Suppose we need the minimum direct gap of Sc2Ga3InN6 (Pm) to be 0.78 eV, to within 0.03 eV. At which biaxial strain in the (001) plane does that happen? Calculations with PBEsol in ABINIT can tell us. Before you choose, check which settings are available. The calculations exist only for -1, 0, +1 and +2 %.

Starting at 0 %, the result is 0.97 eV. Too high so far. One run is not enough to tell the direction, so the next calculation is at +2 %, giving 0.59 eV. From the last two runs, a linear estimate puts the target at roughly +1.0 %. We take +1 %, the nearest available setting, and obtain 0.78 eV. We are now within the tolerance, which ends the search after three runs.